Finding the share of Cl replaced by I at which LiCl (rock salt) reaches a chosen Debye temperature

For LiCl (rock salt), the question is what share of Cl replaced by I gives a Debye temperature of 315.6 K, within 10.0 K. Runs at different settings were calculated in Quantum ESPRESSO with PBEsol. It should be kept in mind that runs are possible only at 0, 25, 50, 75 and 100 %.

The value at 50 %, the first setting tried, is 263.9 K. The value is below the target. Since a single run does not show the direction, a second run at 25 % is needed, and it gives 320.9 K. This meets the target of 315.6 K within the tolerance, and the search ends.